The question in this section is which of 9 sheets that contain nitrogen has an electron affinity of 2.453 eV, to within 0.090 eV. The electron affinity was calculated one candidate at a time with PBEsol in GPAW 26.7.0. For each of the candidates, the mean nearest-neighbour distance is known from previous calculations. These values are given below.

```
candidate     mean nearest-neighbour distance (Å)
Al4PN3                                       1.87
Al3BN4                                       1.62
Al2PN                                        1.93
B2AsN                                        1.59
Al3P2N                                       1.96
B2PN                                         1.57
AlB3N4                                       1.50
ZrHfSn2N4Cl4                                 2.30
SnBrN                                        2.33
```

Among sheets that contain nitrogen, previous results show that the electron affinity is mostly larger where the mean nearest-neighbour distance is larger, so the choice was guided by the mean nearest-neighbour distance.

I began with Al3P2N, which gives 2.965 eV. The value is above the target, so the next candidate has a smaller mean nearest-neighbour distance. This is Al4PN3 (1.87 Å), which gives 3.320 eV. This is further from the target than before, despite the mean nearest-neighbour distance of Al4PN3, so the mean nearest-neighbour distance alone cannot guide the search. I carried on nonetheless. Since the result is too high, I moved to Al3BN4, whose mean nearest-neighbour distance is smaller at 1.62 Å, and this gives 2.462 eV. Since this is within the tolerance, the search ended here with the crystal that was being looked for, having needed three runs.